# Tuning the minimum direct gap of SiGe2P3 (single layer) through the biaxial strain in its plane

The minimum direct gap of SiGe2P3 (single layer) should come to 1.48 eV, within 0.03 eV. The question is which biaxial strain in its plane achieves this, and PBE+D3(BJ) calculations in CP2K settle it. A separate method, PBE, was used to relax the structures first. The calculations could be run only at 0, +1.5, +3 and +4.5 %.

We start at 0 %. The result is 1.79 eV.
The first run sat at one end of the range of settings, and its result came out too high. That leaves settings on one side only. The next run, at +1.5 %, gives 1.65 eV.
The last two runs define a straight line. It hits the target at roughly +3.3 %. At +3 %, the nearest setting, the value is 1.48 eV.
This result is close enough to the target of 1.48 eV. The search is over after three runs.